At what biaxial strain in the (100) plane does the density of Ta3NbO10 (Cm) come to 6.528 g/cm³, within 0.010 g/cm³? Calculations with PET-OMat-S in UPET 0.3.1 answer this. The runs are restricted to -1.5, -0.75, 0, +0.75 and +1.5 %.

A first calculation at 0 % yields 6.640 g/cm³. With the current value too high, the search moves to +0.75 %, because stretching a crystal usually lowers its density. This setting gives 6.587 g/cm³. A linear estimate places the target at about +1.58 %. The run at the nearest setting, +1.5 %, yields 6.532 g/cm³. As this lies within the tolerance, no further runs are needed. The search took three runs.